Search among crystals that contain antimony for a prescribed Young's modulus

Among 9 crystals that contain antimony, a crystal with a Young's modulus of 105 GPa, within 4 GPa, was sought. The Young's modulus was calculated for one candidate at a time with r2SCAN in VASP 6.6.1. For each candidate, the volume per atom is available from earlier calculations and is given in the following table.

```
candidate      structure  volume per atom (Å³)
In4Sb3As           P-43m                 33.51
YSb          zinc blende                 41.78
Nb6BiSb             Pm-3                 18.77
AlGa2In3Sb6         P31m                 32.09
Al4GaSb2As3        I-4m2                 25.28
Al2GaIn3Sb6         P31m                 32.18
Ga3Sb2As            Imm2                 26.75
Al3GaSb4            Amm2                 29.40
AlBSbP              P3m1                 19.53
```

Within crystals that contain antimony, earlier results link a larger volume per atom to a lower Young's modulus in most cases. The candidates were chosen on this basis.

The first candidate is Al2GaIn3Sb6, with a Young's modulus of 68 GPa.

Since the value falls short of the target, Al4GaSb2As3 was taken next because of its smaller volume per atom of 25.28 Å³. The result is 100 GPa.

The result is too low. The next candidate, AlBSbP, has a smaller volume per atom (19.53 Å³) and gives 156 GPa.

The search was stopped after three runs. According to the results so far and the rule used to select candidates, the sought crystal should have a volume per atom in the range 19.53 Å³ to 25.28 Å³. No untried candidate lies in this range, and the closest value obtained was 100 GPa, for Al4GaSb2As3.